**Finding a target band gap among crystals that contain potassium**

Which of 10 crystals that contain potassium has a band gap of 1.23 eV, within 0.10 eV? To find out, the band gap is calculated for one candidate at a time with r2SCAN in the unnamed code. The structures used here were not relaxed with the same method but had been relaxed beforehand with PBEsol.

The following table gives the known mean atomic mass of each candidate.

```json
[
  {"candidate": "K2BiSbTe4", "structure": "C2/m", "mean atomic mass (u)": 114.92},
  {"candidate": "KScNb2O6", "structure": "Amm2", "mean atomic mass (u)": 36.59},
  {"candidate": "KNaNiF4", "structure": "I4mm", "mean atomic mass (u)": 28.11},
  {"candidate": "K4AuPd3Pb4", "structure": "C222", "mean atomic mass (u)": 125.12},
  {"candidate": "KNiF3", "structure": "I4/mcm", "mean atomic mass (u)": 30.96},
  {"candidate": "RbKAs2F12", "structure": "P-1", "mean atomic mass (u)": 31.40},
  {"candidate": "K2CuF4", "structure": "I4/mmm", "mean atomic mass (u)": 31.10},
  {"candidate": "K2Ga3Cd3", "structure": "R3m", "mean atomic mass (u)": 78.07},
  {"candidate": "KYPdO3", "structure": "Imm2", "mean atomic mass (u)": 47.07},
  {"candidate": "K2MnF4", "structure": "I4/mmm", "mean atomic mass (u)": 29.88}
]
```

Since earlier results for crystals that contain potassium show that a higher mean atomic mass mostly goes with a smaller band gap, the mean atomic mass of each candidate serves as a guide in choosing which one to try. For the first candidate, K4AuPd3Pb4, the band gap is found to be 0.00 eV. Since the value lies below the target, we turn to a crystal with a lower mean atomic mass, namely K2BiSbTe4 with 114.92 u, and obtain 1.12 eV. The result falls short of the target. We therefore choose KYPdO3, with its lower mean atomic mass of 47.07 u, and the calculation gives 1.20 eV. This crystal is therefore the one the search was looking for.